Among 8 films that contain tellurium, which reaches an ionisation energy of 5.60 eV to within 0.03 eV? Quantum ESPRESSO 7.5 calculations with PBE, one candidate at a time, will tell.

Previous calculations provide the band gap for each candidate, shown in the table.

| candidate | crystal structure | film | band gap (eV) |
|---|---|---|---|
| Cd5Te4S(11-20) | R3m | 4.6 Å | 1.95 |
| GaTlTeSe(100) | P4/mbm | 8.5 Å | 0.81 |
| CdSnTe3(11-20) | R3m | 8.8 Å | 0.75 |
| LiInTe2(110) | I-42d | 13.8 Å | 1.61 |
| Na2Ag2TeO(100) | Cmm2 | 16.3 Å | 1.57 |
| Zn4CdTe5(100) | I-4m2 | 8.9 Å | 1.59 |
| Zn5Te2Se2S(11-20) | R3m | 4.1 Å | 2.45 |
| ZnBe3Te2S2(11-20) | R3m | 5.8 Å | 1.55 |

Earlier results for films that contain tellurium show that those with a larger band gap mostly have a higher ionisation energy. This guides the choice of candidates. First run: Na2Ag2TeO(100), giving 4.22 eV. Too low, so next comes a crystal with a larger band gap: Zn5Te2Se2S(11-20), at 2.45 eV. It gives 5.70 eV. The value exceeds the target, so the next candidate has a smaller band gap. LiInTe2(110), at 1.61 eV, gives 5.61 eV. It meets the target 5.60 eV, and the search ends with this crystal.